Calculations with WC in SIESTA, done one candidate at a time, are used to find which of 10 films with (100) faces that contain oxygen has an electron affinity of 1.997 eV within 0.100 eV. The geometries used here come from an earlier relaxation with PBE.

Earlier calculations give the band gap of each candidate, as listed below.

| candidate | crystal structure | film | band gap (eV) |
|---|---|---|---|
| LaClO(100) | P4/nmm | 8.3 Å | 4.279 |
| VPO4(100) | I-4 | 5.2 Å | 0.669 |
| ZrHfO4(100) | P2_1 | 5.1 Å | 3.412 |
| LaNbSi2O8(100) | I-4m2 | 10.4 Å | 2.315 |
| SiGeO4(100) | Cmmm | 6.1 Å | 2.947 |
| Sr2TiSnO6(100) | I4/m | 11.3 Å | 2.594 |
| VMnO4(100) | Pmn2_1 | 8.6 Å | 0.245 |
| Al2O3(100) | C2/m | 17.4 Å | 4.171 |
| LaAlO3(100) | I4/mcm | 5.4 Å | 3.747 |
| ZrO2(100) | P4_2/nmc | 7.2 Å | 3.479 |

For films with (100) faces that contain oxygen, earlier results show that the electron affinity is mostly smaller where the band gap is larger. This rule guides which candidate comes next.

A first calculation, for LaClO(100), yields 1.531 eV. The value is below the target. A candidate with a smaller band gap, LaAlO3(100) at 3.747 eV, gives 1.875 eV. A straight line through the last two results puts the target at a band gap of about 3.558 eV. Of the remaining candidates, ZrO2(100) comes nearest (3.479 eV) and gives 2.516 eV. After three runs, the search ends without a match. The guiding rule and the values obtained place the band gap of the wanted crystal between 3.479 eV and 3.747 eV, yet no candidate left untried has a value in this interval. Closest was LaAlO3(100), with 1.875 eV.